At which strain along [001] under uniaxial stress does Na3Ag2F5 (Immm) reach a volume per atom of 14.38 Å³, within 0.01 Å³? We answer that by running PBE calculations in GPAW 26.7.0. The runs are limited to -2, -1, 0, +1 and +2 %, with nothing in between.

Starting at 0 %, we get 14.31 Å³. The value so far is too low, and we know that stretching a crystal usually gives it more volume. That points us to +2 %, which gives 14.38 Å³. That lands inside the tolerance around the target of 14.38 Å³, so we stop.